Aim of this experiment: find the strain along [100] under uniaxial stress that brings the volume per atom of NbW3SeS7 (Pm) to 17.251 Å³ (tolerance 0.020 Å³). Method: GFN1-xTB, as implemented in tblite 0.8.0. Each run must use one of the settings -2, -1, 0, +1 and +2 %. Other settings are not available.

We begin with 0 %, which yields 17.026 Å³.
Known from physics: stretching a crystal usually gives it more volume. With the current value too low, the search moves to +1 % and obtains 17.143 Å³.
The last two runs, joined by a straight line, point to roughly +1.9 %. At +2 %, the nearest setting available, the result is 17.261 Å³.
The result is within the tolerance, which completes the search. In total we made three runs.